For SnO2 (rutile), runs with PBEsol in GPAW 26.7.0 were used to locate the biaxial strain in the (110) plane that gives a band gap of 0.762 eV ± 0.050 eV. Results exist for the settings -2.4, -1.2, 0, +1.2 and +2.4 % only. Intermediate settings were not computed.

Starting at 0 %, the value obtained is 1.006 eV. As the result exceeds the target and its dependence is not yet known, a further run is made at −1.2 %. It gives 1.240 eV. A linear estimate from the last two results places the target near +1.3 %. The closest setting, +1.2 %, gives 0.773 eV. The result is close enough to 0.762 eV, so no further runs are needed. The search took three runs.